Finding the biaxial strain in the (001) plane at which Al3Cu3Ru4 (C2/m) reaches a target volume per atom

At what biaxial strain in the (001) plane does Al3Cu3Ru4 (C2/m) reach a volume per atom of 13.09 Å³, within 0.02 Å³? Calculations with PBEsol in VASP can answer that, as follows. The set of settings is fixed at -1.5, 0, +1.5 and +3 %, and runs outside that set are not possible.

The first calculation is at 0 % and yields 12.82 Å³. So far the result is too low, and because stretching a crystal usually gives it more volume, the search moves to +1.5 %. That run gives 12.95 Å³. Fitting a straight line to the last two runs gives roughly +3.1 %. Taking the nearest available setting, +3 %, the result is 13.09 Å³. That falls within the tolerance around the target, which ends the search.

The full list of runs, in the order they were carried out, is below.

<table>
<tr><th>strain (%)</th><th>volume per atom (Å³)</th></tr>
<tr><td>0</td><td>12.82</td></tr>
<tr><td>1.5</td><td>12.95</td></tr>
<tr><td>3</td><td>13.09</td></tr>
</table>